# Finding a crystal with a chosen shear modulus among crystals that contain carbon

There are 10 crystals that contain carbon to choose from. We look for one with a shear modulus of 60.60 GPa, within 5.00 GPa. The shear modulus is calculated with PET-OMat-S in UPET, one candidate at a time.

The table below lists the formation energy of each candidate from earlier calculations.

| candidate | structure | formation energy (eV/atom) |
|---|---|---|
| Ta6CN2 | P-31c | -0.85 |
| TiVCN | P3m1 | -0.78 |
| Hf3V2CN4 | R3m | -1.32 |
| Ge3Sn2Pb2C | R3m | 0.50 |
| TiNb5Cr2C4 | Pm | -0.40 |
| GePb3C2 | I-4m2 | 1.13 |
| Si8SnC3 | Cm | 0.22 |
| ScRe5Sn2C2 | I4/mmm | 0.25 |
| MoSiC2 | R3m | 0.25 |
| Ta3Nb3C2N4 | Cm | -0.84 |

Among crystals that contain carbon, a higher formation energy mostly goes with a lower shear modulus. This is known from earlier results. It guides the choice of candidates. The first calculation is for Hf3V2CN4. It gives 138.17 GPa. The last result is too high. We therefore try Si8SnC3, whose formation energy of 0.22 eV/atom is higher. This gives 38.20 GPa. By a straight line through the last two results, we need a formation energy of about -0.13 eV/atom. TiNb5Cr2C4 has -0.40 eV/atom, the nearest value left. Its result is 98.14 GPa. The search ends here without a match. Based on the results so far and the rule that guided the search, the wanted crystal should have a formation energy between -0.40 eV/atom and 0.22 eV/atom. None of the untried candidates has a formation energy in that range. The closest result was that of Si8SnC3, with 38.20 GPa. The search took three runs in total.